Calculations with PET-OMat-S in UPET 0.3.1 are used to find the biaxial strain in the (0001) plane at which the density of MnNi6O8 (R-3m) comes to 5.928 g/cm³, to within 0.007 g/cm³. Calculations are available only at -0.5, 0, +0.5 and +1 %.

A first calculation at +0.5 % yields 5.907 g/cm³. So far the result is too low. It is known that stretching a crystal usually lowers its density. The search therefore moves to −0.5 %, and the result there is 5.979 g/cm³. The last two results, joined by a straight line, point to about +0.21 %. The nearest available setting is used, at 0 %, and gives 5.944 g/cm³. The target of 5.928 g/cm³ lies between the results for 0 % and +0.5 %, which are neighbouring settings, but neither result is within the tolerance. The closer of the two is 0 %, with 5.944 g/cm³. Linear interpolation between the two results reaches the target at about +0.22 %.